Using PBE in SIESTA 5.4.2, we calculate the density of 13 crystals of space group Fm-3m one at a time until we find one at 10.6 g/cm³, within 0.5 g/cm³.

To guide the choice, the table gives the mean atomic mass of every candidate, which we already have.

| candidate | mean atomic mass (u) |
|---|---|
| K2AgWF6 | 48 |
| Na2LiInF6 | 28 |
| Ca3Cd | 58 |
| TaW3 | 183 |
| Ba2ScTaO6 | 60 |
| AlAg3 | 88 |
| SrCaTi2O6 | 32 |
| Au3Mo | 172 |
| Sr2CuWO6 | 52 |
| Ca2HfGeO6 | 43 |
| Cs2SeBr6 | 92 |
| Sr2TiSnO6 | 44 |
| TaNb3 | 115 |

We let earlier results guide the search. For crystals of space group Fm-3m, those with a higher mean atomic mass have mostly shown a higher density.

We started with Sr2CuWO6, which gives 6.7 g/cm³.

The target lies higher, so we went to a crystal with a higher mean atomic mass: Cs2SeBr6, at 92 u, which gives 4.3 g/cm³.

Against the rule of thumb, Cs2SeBr6 takes us further from the target. Clearly the mean atomic mass is not the only factor. Since the value is too low, we picked TaW3, which has a higher mean atomic mass of 183 u. The result is 18.3 g/cm³.

A linear estimate from the two most recent results gives a mean atomic mass of about 133 u. The nearest remaining crystal is TaNb3, with 115 u, and it gives 10.5 g/cm³.

TaNb3 gives 10.5 g/cm³, which meets the target, so the search is complete after four runs.